This section asks which pressure gives NaNbSb2O6 (P4mm) a lattice parameter a of 3.82 Å, within 0.01 Å, and answers it with PBE+D3(BJ) calculations in VASP. Calculations can be done at 0, 1, 2 and 4 GPa and at no other setting.

The first value, obtained at 0 GPa, is 3.86 Å. It is known that pressure usually shortens the lattice parameters. With the current value too high, the search continues at 2 GPa, which yields 3.84 Å. A linear estimate from the last two runs puts the target at about 4.0 GPa. The nearest available setting, 4 GPa, gives 3.82 Å. This is within the tolerance, and the search ends.